Calculations with r2SCAN+D3(BJ) in VASP 6.6.1 determine the pressure that brings the lattice parameter c of Bi3Se4 (R-3m) to 37.3069 Å within 0.0700 Å. Runs are possible only at 0, 0.5, 1, 1.5 and 2 GPa.

First run at 1.5 GPa gives 36.5667 Å.

As pressure usually shortens the lattice parameters, a value that is too low points to 0.5 GPa. That run gives 37.2858 Å. That matches 37.3069 Å within tolerance, and the search stops here, after two runs.